## Locating a crystal of required surface energy among films with (001) faces that contain niobium

A crystal is sought among 10 films with (001) faces that contain niobium whose surface energy lies within 0.07 J/m² of 2.56 J/m². The candidates are calculated in turn with PBE, run in Quantum ESPRESSO. Earlier calculations have already determined the mean nearest-neighbour distance of each candidate. These values are listed here.

| candidate | crystal structure | film | mean nearest-neighbour distance (Å) |
|---|---|---|---|
| Nb(001) | bcc | 6.6 Å | 2.7804 |
| NbPdSi(001) | Pnma | 3.7 Å | 2.4760 |
| Nb3N5(001) | Cmcm | 10.3 Å | 1.9466 |
| HfNbO4(001) | P2_1/c | 8.0 Å | 1.9724 |
| ScNbO4(001) | I4_1/a | 5.3 Å | 1.9152 |
| LuNbO4(001) | P2/c | 7.8 Å | 1.9350 |
| NbC(001) | rock salt | 13.4 Å | 2.1834 |
| NbB(001) | Cmcm | 6.3 Å | 2.0501 |
| TaNb2CN2(001) | Immm | 4.7 Å | 2.1446 |
| TiNbO4(001) | P2_1/c | 5.1 Å | 1.8907 |

Earlier results for films with (001) faces that contain niobium show that those with a larger mean nearest-neighbour distance mostly have a higher surface energy. This guides the choice of candidates.

For HfNbO4(001), chosen first, the result is 1.27 J/m². Since the value falls short of the target, we turn to a crystal with a larger mean nearest-neighbour distance, NbPdSi(001) (2.4760 Å). Its result is 2.05 J/m². The value is too low. Moving to a larger mean nearest-neighbour distance, we calculate Nb(001), whose mean nearest-neighbour distance is 2.7804 Å, and obtain 2.57 J/m². Since this value is within the tolerance of the target, the crystal is the one sought, found after three runs.